Picking a crystal from the crystals of space group I4/mmm by its volume per atom

Using PBEsol in the unnamed plane-wave code, I compute the volume per atom of one candidate after another among 13 crystals of space group I4/mmm until one is at 27.6 Å³ to within 0.6 Å³.

The table below gives the mean atomic mass of each candidate, which I already had.

\begin{tabular}{lr}
\hline
candidate & mean atomic mass (u) \\
\hline
LaCo2B2 & 56 \\
TaV6 & 70 \\
NbRu2N3 & 56 \\
HfV3N4 & 48 \\
BaWSb2 & 141 \\
Eu4As2O & 111 \\
Ti2AlPt & 79 \\
Fe2Ni5Pd & 64 \\
Sr2Zn3As2O2 & 61 \\
LiCu2P2 & 39 \\
In4Cu & 105 \\
Al2NiPt & 77 \\
YCo2Ge2 & 70 \\
\hline
\end{tabular}

Earlier results for crystals of space group I4/mmm show that those with a higher mean atomic mass mostly have a larger volume per atom. I use this to choose the next candidate.

First run: Ti2AlPt, with a volume per atom of 15.2 Å³.

That falls short, so I went to a higher mean atomic mass with Eu4As2O (111 u): 24.2 Å³.

That is too low, so next is a crystal with a higher mean atomic mass: BaWSb2, at 141 u. It gives 27.6 Å³.

That matches 27.6 Å³ within tolerance, so I have my crystal.